Adjusting the mean nearest-neighbour distance of Mo3Sb7 (Im-3m) by pressure

The aim is to find the pressure at which the mean nearest-neighbour distance of Mo3Sb7 (Im-3m) reaches 2.794 Å, within 0.001 Å. This is determined by calculations with PBE in VASP 6.6.1. Runs can be carried out at 0, 1, 2, 3 and 4 GPa only.

At 0 GPa, the starting point, the calculation returns 2.824 Å.

At this stage the result is too high. It is known that pressure usually brings the atoms closer together. The search therefore moves to 1 GPa, where the calculated value is 2.816 Å.

On a linear estimate from the last two runs, the target lies near 3.7 GPa. The closest setting available is 4 GPa, and the result there is 2.794 Å.

The result matches the target within the tolerance, and the workflow stops after three runs.